**Selection by density from crystals of space group P4/mmm**

I ask which of 8 crystals of space group P4/mmm has a density of 4.6 g/cm³, within 0.4 g/cm³, and calculate the density for one candidate at a time with r2SCAN in the unnamed code.

For every candidate I already have the mean atomic mass, as the following table shows.

| candidate | mean atomic mass (u) |
|---|---|
| NaScSe2 | 56 |
| CuAu | 130 |
| AgAu | 152 |
| NbBr3 | 83 |
| LuScN2 | 62 |
| Ba2SeS | 96 |
| KZnF3 | 32 |
| BaCaS2 | 60 |

In earlier results for crystals of space group P4/mmm, crystals with a higher mean atomic mass mostly had a higher density. I rely on this when picking the next candidate.

I start with BaCaS2 and obtain 3.5 g/cm³. The result stays under the target, so the next candidate should have a higher mean atomic mass. For NbBr3, with 83 u, I get 3.9 g/cm³. The linear estimate through the last two points is a mean atomic mass of 123 u. The nearest candidate still open is CuAu, with 130 u. The result is 14.9 g/cm³. A straight line through the last two results puts the target at a mean atomic mass of about 86 u. Of the candidates left, Ba2SeS comes nearest with 96 u, and it gives 4.6 g/cm³. This crystal fits 4.6 g/cm³, and it ends the search after four runs.